This section looks for a minimum direct gap of 3.50 eV, within 0.10 eV, among 12 crystals of three elements. We compute the minimum direct gap of each candidate separately, with PBEsol in Quantum ESPRESSO.

For each candidate, the formation energy is known from earlier work. The table collects these results.

```
candidate          formation energy (eV/atom)
Al3AsP2 (Imm2)                          -0.53
La4Y2O9 (R3)                            -3.51
BaHCl (P6_3/mmc)                        -1.60
Zn4CdTe5 (I-4m2)                        -0.38
HfSnO4 (Cmmm)                           -2.64
CdHgO2 (R-3m)                           -0.74
Hg3Pb2Se5 (I-4m2)                       -0.21
Sc5InN6 (Cmmm)                          -1.70
ZnSiO3 (Pnma)                           -2.16
Zr3SiO8 (Amm2)                          -3.15
LiInSe2 (R-3m)                          -0.81
KTlO2 (R-3m)                            -1.11
```

The choice follows a trend seen in earlier results for crystals of three elements. Those with a higher formation energy mostly have a smaller minimum direct gap.

1. We start with La4Y2O9. The calculated minimum direct gap is 4.05 eV.
2. Too high. The next candidate should have a higher formation energy. Zr3SiO8, at -3.15 eV/atom, gives 3.53 eV.

This crystal meets the target of 3.50 eV. No more candidates need testing.